This memo describes a search for the pressure at which TlBi (CsCl type) has a volume per atom of 29.00 Å³, within 0.04 Å³. Each run is a calculation with PBEsol in GPAW. Only the settings 0, 0.5, 1 and 1.5 GPa can be used for the calculations.

Starting at 1.5 GPa, the calculation gives 28.45 Å³. With the result too low, the choice of the next setting follows from the fact that pressure lowers the volume per atom. Running 1 GPa gives 28.73 Å³. Drawing a straight line through the last two results gives about 0.52 GPa for the target. The closest setting that can be run is 0.5 GPa. It gives 29.01 Å³. With 29.01 Å³ at 0.5 GPa, the target of 29.00 Å³ is met after three runs.